We look for the share of Sb replaced by Bi at which Sb2TeSe2 (R3m) has a maximum zone-centre vibration frequency of 162.42 cm⁻¹, within 1.00 cm⁻¹. The runs use rVV10 in the unnamed plane-wave code. The set of settings for which results can be obtained is limited to 0, 25, 50, 75 and 100 %.

The first run, at 50 %, gives 167.04 cm⁻¹.
The value is too high, and the direction is not yet known. A second run at 75 % gives 162.13 cm⁻¹.
This meets the target 162.42 cm⁻¹ within the tolerance. The search ends, having taken two runs.